At what strain along [11-20] under uniaxial stress does the volume per atom of SiGe (wurtzite) reach 21.31 Å³, to within 0.02 Å³? In this example we answer that question with PET-OMAD-S calculations in UPET. Only the following settings are available for the runs: -1.2, 0, +1.2 and +2.4 %.

The first run, at 0 %, gives 21.19 Å³. So far the value is too low. Since stretching a crystal usually gives it more volume, the next setting to try is +2.4 %, which gives 21.45 Å³. The last two runs define a straight line, which crosses the target near +1.1 %. The closest setting on offer is +1.2 %. It gives 21.32 Å³. That is close enough to the target of 21.31 Å³, and we can stop.

The table below lists every run described above, in the order in which they were carried out.

```
strain (%)  volume per atom (Å³)
0                          21.19
2.4                        21.45
1.2                        21.32
```